**Selection of a crystal with a specified Debye temperature from elemental crystals**

The question addressed was which of 16 elemental crystals attains a Debye temperature of 238 K, within 20 K. The Debye temperature was calculated successively for single candidates, using WC with SIESTA.

For each candidate, the volume per atom was determined in earlier calculations. These values are listed in the following table.

```
candidate,volume per atom (Å³)
Sn (I4/mmm),27.24
Ag (P6_3/mmc),16.86
Ge (diamond),23.50
Au (fcc),17.41
Pd (P6_3/mmc),14.65
Fe (hcp),9.89
Ti (fcc),16.74
Ni (fcc),10.48
Ta (bcc),17.70
Si (P6_3/mmc),20.37
Si (diamond),20.39
C (P6_3/mmc),5.77
Co (fcc),10.48
Fe (bcc),11.01
Mo (bcc),15.51
Se (P3_221),24.40
```

Since, for elemental crystals, a larger volume per atom has mostly been accompanied by a lower Debye temperature in earlier results, candidates are chosen with this in view.

The calculations began with C, whose Debye temperature came out as 2204 K. A result above the target was obtained, so Sn was selected, having a larger volume per atom of 27.24 Å³. The calculation gave 155 K. A linear estimate from the last two results indicated a volume per atom of about 26.37 Å³. The nearest remaining candidate, Se (24.40 Å³), yielded 237 K. The search was concluded with Se, whose value of 237 K meets the target of 238 K. Altogether, three runs were needed.